### Search among crystals that contain nitrogen for a target maximum zone-centre phonon frequency without LO shift

The aim is to find, among 11 crystals that contain nitrogen, one with a maximum zone-centre phonon frequency without LO shift of 558.48 cm⁻¹, within 10.00 cm⁻¹. Candidates are calculated one by one with PBEsol in Quantum ESPRESSO.

Each candidate's mean atomic mass is available in advance, as listed here.

```
candidate     structure  mean atomic mass (u)
AlBPN              P3m1                 20.69
ZrHfTi2N4          P4mm                 52.68
ZrNF       half-Heusler                 41.41
YScAl2N4           Pmm2                 30.48
CsLaCdN2         Cmc2_1                 82.45
In2PN             P-4m2                 68.66
ScAlInN3           P3m1                 38.13
YScInN3            P3m1                 48.45
MgTiIn2N4         P-6m2                 44.73
ScAl2N3            P3m1                 23.49
TaWN               P3m1                126.27
```

Among crystals that contain nitrogen, a higher mean atomic mass mostly goes with a lower maximum zone-centre phonon frequency without LO shift, according to earlier results. The search uses this.

1. For ZrNF, the first candidate, the maximum zone-centre phonon frequency without LO shift comes out as 521.48 cm⁻¹.
2. This is too low, so the next candidate has a lower mean atomic mass: YScAl2N4, with 30.48 u. It gives 697.03 cm⁻¹.
3. A linear estimate from the last two results gives a mean atomic mass of about 39.11 u. The closest remaining candidate is ScAlInN3 (38.13 u), which yields 663.73 cm⁻¹.

The search stops here with no match. For the mean atomic mass, the results so far and the search rule give a range of 38.13 u to 41.41 u, which contains no untried candidate. In total, three runs were made, and the closest was ZrNF with 521.48 cm⁻¹.